The band gap was to come to 1.12 eV, within 0.07 eV, for one of 10 crystals that contain selenium. The candidates were calculated singly with mBJ in VASP. The structures used here came from an earlier relaxation with r2SCAN.

The mean atomic mass of each candidate was already known and is listed below.

```
candidate	mean atomic mass (u)
MgSe (zinc blende)	52
Ga2TeSeS (Cc)	76
ZnCd4HgSe5S (P1)	95
CuAgSe (Cmcm)	83
Zn5Se4S (R3m)	67
ZnSe (zinc blende)	72
MgZnCd2Se4 (P1)	79
CuAg2PSe4 (I-4)	78
HfSnTeSe2S (P1)	102
LuAgSe2 (P2_12_12_1)	110
```

Earlier results for crystals that contain selenium showed that those with a higher mean atomic mass mostly had a smaller band gap. This guided the choice of candidates.

First, CuAgSe was calculated: 0.34 eV. Too low, so the search moved to a lower mean atomic mass, choosing Zn5Se4S at 67 u. It gave 2.86 eV. Drawing a straight line through the last two results gave a mean atomic mass of about 78 u. CuAg2PSe4, at 78 u, was closest among those left and gave 1.05 eV. The crystal sought had been found, after three runs.